**Locating the biaxial strain in the (001) plane that yields a desired density for AlGaIn2Sb4 (P-4m2)**

The aim is a density of 5.053 g/cm³ (tolerance 0.007 g/cm³) for AlGaIn2Sb4 (P-4m2), to be reached by varying the biaxial strain in the (001) plane. Calculations use MACE-MPA-0 in MACE 0.3.16. Calculations are available only at -1.2, 0, +1.2 and +2.4 %.

A first calculation at 0 % returns 5.143 g/cm³. The value obtained so far is too high. It is known that stretching a crystal usually lowers its density, so the search moves to +1.2 % and obtains 5.094 g/cm³. A straight line through the last two runs reaches the target at about +2.2 %. The nearest available setting, +2.4 %, gives 5.050 g/cm³. The search is complete after three runs, since this value matches the target within the tolerance.